We look for the pressure that brings the lattice parameter a of ScAuCl4 (C2/m) to 11.112 Å, within 0.030 Å, using PET-MAD-S 1.6+D3(BJ) calculations in UPET 0.3.1. Only the settings 0, 1.5, 3 and 6 GPa are available for calculation.

At 0 GPa, the calculation returns 11.803 Å. The current value is too high. It is known that pressure usually shortens the lattice parameters, so the search shifts to 1.5 GPa and finds 11.492 Å. A straight line through the last two runs reaches the target at about 3.3 GPa. The nearest available setting is 3 GPa, and it gives 11.317 Å. Drawing a straight line through the two latest points puts the target near 4.8 GPa. At 6 GPa, the nearest setting we can use, the value is 11.122 Å. The value falls inside the tolerance around the target, which ends the search after four runs.